We look for a crystal among 13 crystals that contain bismuth with a volume per atom of 13.27 Å³, to within 0.80 Å³. Each run covers one candidate, with MACE-MPA-0+D3(BJ) in MACE 0.3.16. The candidates and their known mean atomic masses are listed below.

| candidate | structure | mean atomic mass (u) |
|---|---|---|
| Bi2Sb2TeSe2S3 | Pm | 104.32 |
| LiZr2BiO6 | P4/mmm | 49.44 |
| Y2Bi3SbBr2O8 | I4mm | 75.89 |
| Al2In2Bi3P | Pmm2 | 117.69 |
| KTi2BiO6 | I-42m | 43.98 |
| Cs3BiBr6 | Fm-3m | 108.71 |
| MgBi2O6 | P4_2/mnm | 59.81 |
| BaNaZrBiO6 | P4_2/mmc | 55.65 |
| Al3BiAs2 | Imm2 | 73.30 |
| BiSbS3 | R3m | 85.38 |
| Al3BiO6 | Cm | 38.59 |
| CuBiP2Se6 | P-31c | 80.83 |
| AlBiO3 | R3c | 56.79 |

The choice is guided by earlier results for crystals that contain bismuth: there, a higher mean atomic mass mostly means a larger volume per atom.

1. The first calculation, for AlBiO3, gives 11.26 Å³.
2. This is too low, so next is a crystal with a higher mean atomic mass: MgBi2O6, with 59.81 u. It gives 13.06 Å³.

That matches the target of 13.27 Å³, so this crystal is the one sought. The search ends after two runs.